Calculations with PBE in VASP 6.6.1 determine at which strain along [0001] under uniaxial stress the volume per atom of Al2In3BN6 (P31m) comes to 12.302 Å³ within 0.004 Å³. The available settings are limited to -0.5, 0, +0.5 and +1 %.

A first run at -0.5 % gives a value of 12.275 Å³.

The current value is too low. Since stretching a crystal usually gives it more volume, the next run uses 0 % and gives 12.304 Å³. The search therefore ends after two runs, since the result falls within the tolerance.